This search looks for the share of P replaced by N that gives InP (zinc blende) a mean nearest-neighbour distance of 2.261 Å, allowing 0.010 Å. All runs are done in VASP 6.6.1 with PBEsol. Only the settings 0, 25, 50, 75 and 100 % are accessible to the calculations.

At 100 %, the first calculation yields 2.160 Å. The first run used the outermost setting and gave a value that is too low. Only settings on one side remain, so the next run uses 75 %. It gives 2.233 Å. Continuing in the same direction, the next run is at 50 %. It gives 2.294 Å. The search stops here without success. 2.261 Å falls between the results for 50 % and 75 %, which are adjacent settings, and neither comes within the tolerance. The nearest value, 2.233 Å, belongs to 75 %. Interpolating linearly gives about 64 % for the target.